At which share of Mo replaced by Al does WMoN2 (Cm) attain a mean nearest-neighbour distance of 2.0745 Å (tolerance 0.0060 Å)? This is addressed with PBE calculations performed in the unnamed code. Calculations are available only at the following settings: 0, 33.3, 66.7 and 100 %.

The search starts at 0 %, giving 2.1753 Å. An extreme setting was tried first. Its result was too high, which leaves only the settings on one side of it. Of these, 66.7 % is run next and gives 2.0751 Å. This lies within the tolerance, and the search ends.